Finding the strain along [11-20] under uniaxial stress that gives Tl2O (R-3m) a chosen volume per atom

For Tl2O (R-3m), the volume per atom depends on the strain along [11-20] under uniaxial stress. The search seeks a volume per atom of 23.44 Å³, within 0.01 Å³. The calculations use VASP with rev-vdW-DF2. Calculations are available only at -0.75, 0, +0.75 and +1.5 %.

At +0.75 %, the first result is 23.38 Å³.

The last result was too low. In general, stretching a crystal usually gives it more volume. This led to +1.5 % as the next setting, with a result of 23.44 Å³. The value is within the tolerance of the target, so the search stopped.